## A crystal with the wanted maximum zone-centre phonon frequency without LO shift among crystals of two elements

The question is which of 11 crystals of two elements has a maximum zone-centre phonon frequency without LO shift of 444.47 cm⁻¹, within 30.00 cm⁻¹. I calculate the maximum zone-centre phonon frequency without LO shift with r2SCAN in the unnamed code, one candidate at a time.

The table below lists the volume per atom of each candidate from earlier calculations.

\begin{tabular}{lr}
\hline
candidate & volume per atom (Å³) \\
\hline
SiO2 (C222\_1) & 14.88 \\
GeC (P6\_3mc) & 11.90 \\
SnO2 (rutile) & 12.09 \\
SiO2 (rutile) & 7.79 \\
InAs (wurtzite) & 28.50 \\
Ag2O (antifluorite) & 15.45 \\
GeSn (P-6m2) & 29.06 \\
ZnS (wurtzite) & 19.59 \\
CaF2 (rutile) & 15.84 \\
ZnSe (P6\_3mc) & 22.74 \\
GaSb (rock salt) & 23.63 \\
\hline
\end{tabular}

For crystals of two elements, earlier results show the maximum zone-centre phonon frequency without LO shift mostly falling as the volume per atom rises. I use this to pick the next candidate.

For SiO2 (C222_1), the first candidate, the maximum zone-centre phonon frequency without LO shift comes out at 1258.79 cm⁻¹.

Since the result lies above the target, I pick GeSn, whose volume per atom is larger at 29.06 Å³. It gives 261.57 cm⁻¹.

Going by a straight line through the last two results, the target lies near a volume per atom of 26.46 Å³. The closest remaining candidate is InAs, at 28.50 Å³, which gives 211.95 cm⁻¹.

InAs goes the wrong way, contrary to the rule of thumb. The volume per atom alone does not decide the result. Since the result lies below the target, I pick GaSb, whose volume per atom is smaller at 23.63 Å³. It gives 113.27 cm⁻¹.

The result for GaSb moves away from the target, against the rule of thumb, so the volume per atom is not all that counts. Since the result lies below the target, I pick CaF2, whose volume per atom is smaller at 15.84 Å³. It gives 435.30 cm⁻¹.

This meets the target 444.47 cm⁻¹ within the tolerance, and the search ends with this crystal.